## Searching crystals of space group P-43m that contain selenium for a target band gap

Using SIESTA with PBE, we go through 9 crystals of space group P-43m that contain selenium, one at a time, to find a band gap of 2.180 eV within 0.080 eV.

The table below lists the formation energy for every candidate, taken from earlier calculations.

```
candidate   formation energy (eV/atom)
Mg4TeSe3                       -1.1570
Mg4Te3Se                       -0.9567
Na3CaLuSe4                     -1.2802
Na3CaYSe4                      -1.3326
Cd4Te3Se                       -0.4421
Na3CaLaSe4                     -1.3777
Na3CaBiSe4                     -0.9039
Cd4TeSe3                       -0.5523
NbTl6AsSe8                     -0.4694
```

For crystals of space group P-43m that contain selenium, earlier results suggest a simple guide: a higher formation energy usually comes with a smaller band gap.

The first candidate is Cd4TeSe3, with a band gap of 0.495 eV. Since the result is below the target, we pick a crystal with a lower formation energy, namely Na3CaLuSe4 (-1.2802 eV/atom). It gives 2.346 eV. Linear estimate from the last two results: a formation energy of about -1.2149 eV/atom. The nearest remaining candidate is Mg4TeSe3, with -1.1570 eV/atom, and it gives 2.183 eV. With this result within the tolerance, we have found our crystal after three runs in total.